For ZrHfTi2O8 (Cm), the biaxial strain in the (001) plane is varied until the volume per atom reaches 13.159 Å³ within 0.010 Å³. Each run is a SevenNet-l3i5 calculation in SevenNet 0.13.0. No values are stored for settings other than -2.4, -1.6, -0.8 and 0 %.

A first calculation at 0 % yields 13.274 Å³. So far the result is too high, and stretching a crystal usually gives it more volume. This points to −0.8 % as the next setting. It gives 13.165 Å³. Since this lies within the tolerance of the target, no further runs are needed.